A search was made for the biaxial strain in the (001) plane that brought the band gap of Ge2SnN4 (Imma) to 0.68 eV, within 0.02 eV, using calculations with LDA in CP2K. The calculations used structures that had previously been relaxed with PBE. Only the settings -0.75, 0, +0.75 and +1.5 % were accessible to the calculations.

A first calculation was carried out at +0.75 % and gave 0.46 eV. Being too low, the result called for a second run, since one run alone did not indicate the direction. At +1.5 %, the value was 0.36 eV.

The last two results, joined by a straight line, pointed to roughly −0.90 %. Since −0.75 % was the nearest available setting, the run was made there, giving 0.68 eV. The value was within the tolerance, so the search concluded after three runs.